**Finding the wanted minimum direct gap among crystals of space group Cmcm**

Which of 9 crystals of space group Cmcm has a minimum direct gap of 1.7 eV, to within 0.1 eV? I answer it with rVV10 in the unnamed plane-wave code, one candidate after another.

Earlier calculations give the volume per atom for each candidate, listed below.

```json
[
  {"candidate": "CuC2N3", "volume per atom (Å³)": 13.4},
  {"candidate": "Pb3SeO6", "volume per atom (Å³)": 19.5},
  {"candidate": "Pb3SO6", "volume per atom (Å³)": 18.3},
  {"candidate": "LiC2N3", "volume per atom (Å³)": 11.2},
  {"candidate": "AgC2N3", "volume per atom (Å³)": 14.1},
  {"candidate": "AuC2N3", "volume per atom (Å³)": 14.2},
  {"candidate": "Pb3TeO6", "volume per atom (Å³)": 20.8},
  {"candidate": "PbTe", "volume per atom (Å³)": 35.4},
  {"candidate": "MgS", "volume per atom (Å³)": 20.4}
]
```

I let earlier results for crystals of space group Cmcm guide the choice. In those, the minimum direct gap is mostly smaller where the volume per atom is larger.

For Pb3SO6, the first candidate, the minimum direct gap comes out at 2.5 eV. Since the result lies above the target, I pick Pb3TeO6, whose volume per atom is larger at 20.8 Å³. It gives 0.9 eV. The linear estimate from the last two results points to a volume per atom of about 19.6 Å³. Pb3SeO6 is nearest among those left, with 19.5 Å³, and comes out at 1.7 eV. It falls within the tolerance, so this crystal is the one, found after three runs.